The question here is which share of Hg replaced by Cd brings the volume per atom of HgS (zinc blende) to 24.724 Å³ within 0.030 Å³, and we address it with PET-OMAD-S in UPET. Runs were possible at 0, 25, 50, 75 and 100 % and at no other settings, which limits the question to these points.

A first calculation at 50 % gives 25.014 Å³.

This is too high, and a single run does not show which way to go, so a second run is made at 100 %. It gives 24.745 Å³. The result falls within the tolerance, which ends the search after two runs.